We wish to identify which of 11 crystals of space group P6_3/mmc comes within 0.03 Å of a mean nearest-neighbour distance of 2.01 Å. Each candidate is calculated separately in MACE with MACE-MPA-0.

Before we begin, we collect the known values of mean atomic mass for all candidates in a table.

```
candidate,mean atomic mass (u)
Sc2Zn2O5,33
BaZrTe3,122
LiAuSn,108
InSiPb,117
Nb2GaC,67
GaCuSe2,73
ZrOs2,157
MnSi,42
Nb2InC,78
RbScO2,41
Nb2AlC,56
```

Within crystals of space group P6_3/mmc, earlier results show that the mean nearest-neighbour distance is mostly larger when the mean atomic mass is higher. This observation guides the choice that follows.

A first calculation is made for BaZrTe3. The result is 3.11 Å. Because this is too high, the next run is for Sc2Zn2O5, a crystal with a lower mean atomic mass (33 u). It yields 2.01 Å. This crystal meets the target within the tolerance, which concludes the search.